For Sc3Al2N5 (R-3m), we seek the biaxial strain in the (0001) plane giving a volume per atom of 9.548 Å³, with a tolerance of 0.040 Å³, from PBEsol calculations carried out in VASP. Calculations are available only at -4.5, -3, -1.5 and 0 %.

A first run at 0 % returns 10.045 Å³. The value so far is too high. Since stretching a crystal usually gives it more volume, the next run used -1.5 %, which gave 9.802 Å³. The linear estimate from the last two runs places the target near -3.1 %. We run at -3 %, the closest available setting, and obtain 9.563 Å³. The target of 9.548 Å³ is thus met within the tolerance, and the search stops here.